# Screening of crystals of four elements for volume per atom

Which of 11 crystals of four elements has a volume per atom of 14.89 Å³, within 0.50 Å³? The volume per atom is calculated for one candidate at a time with MACE-MPA-0 in MACE. Known values of mean atomic mass for the candidates are as follows.

```
candidate    structure  mean atomic mass (u)
FeCuSn2O6           R3                  45.3
YAuH2O4             Pm                  44.0
Al4In3As6P          Cm                  66.6
YSc4InN6          P4mm                  39.0
TaFePb2O6         Pmma                  74.7
PtPbTeS            R3m                 140.5
Hf2CoRu3Si4       C222                  83.1
ScGa2InN4         P2/m                  44.4
Ga4SbAs2P           Cm                  72.7
Ta3NbV2N3           P1                  86.6
Zr2TiMoSi8          P2                  45.9
```

Candidates are selected according to a trend among crystals of four elements: earlier results show that a higher mean atomic mass mostly goes with a larger volume per atom. The first calculation, of TaFePb2O6, yields 13.30 Å³. To raise the result, Hf2CoRu3Si4, with a higher mean atomic mass of 83.1 u, is calculated next: 15.18 Å³. The search ends here, as this crystal fulfils the requirement.